## Target density for Co3Cu3Sn2 (Pmm2): search over strain along [100] under uniaxial stress

Goal: a density of 9.309 g/cm³ for Co3Cu3Sn2 (Pmm2), within 0.005 g/cm³, by varying the strain along [100] under uniaxial stress. All runs use SevenNet-0 in SevenNet. The available settings are -2.4, -1.2, 0, +1.2 and +2.4 %. Runs at other settings are not possible.

The search starts at 0 % with a result of 9.297 g/cm³. It is known that stretching a crystal usually lowers its density. As the value so far is too low, −1.2 % is chosen next and yields 9.323 g/cm³. Between −1.2 % and 0 %, two neighbouring settings, the result passes 9.309 g/cm³ without either run falling within the tolerance. The best available setting is 0 %, with 9.297 g/cm³, and a linear estimate puts the target at about −0.6 %.